## Finding the biaxial strain in the (010) plane that gives Li2CdSnS4 (Pmn2_1) its wanted band gap

At which biaxial strain in the (010) plane does the band gap of Li2CdSnS4 (Pmn2_1) reach 2.20 eV, within 0.01 eV? Calculations with revPBE in VASP answer this. r2SCAN provides the relaxed crystal structures that these calculations start from. Only the settings -1.5, 0, +1.5 and +3 % are available for a run, and the search stays within them.

We start at 0 % and obtain 2.16 eV. We need a second point, because the value is too low and one run does not show the way. At +1.5 % we get 2.06 eV. The direction is wrong, so we switch sides and calculate at −1.5 %. The result is 2.20 eV. The result falls within the tolerance, which completes the search.